**On the biaxial strain in the (100) plane required for a given band gap of W2MoO9 (Cmmm)**

For W2MoO9 (Cmmm), the biaxial strain in the (100) plane is sought at which the band gap comes to 0.355 eV, within 0.008 eV. Each run is a calculation with PBE+U in VASP. The geometries were not optimised in this step, having previously been relaxed with PBEsol. The set of settings at which calculations were possible is limited to -3, -1.5, 0, +1.5 and +3 %.

The starting point is 0 %, for which the calculation returns 0.460 eV. This value is too high. Since a single run does not indicate in which direction to proceed, a second calculation is made at +1.5 %, which yields 0.407 eV.

On a linear estimate from the last two points, the target should be reached at roughly +3.0 %. At +3 %, the nearest setting available, the calculation gives 0.350 eV. This value meets the target of 0.355 eV within the tolerance, so no further runs are required.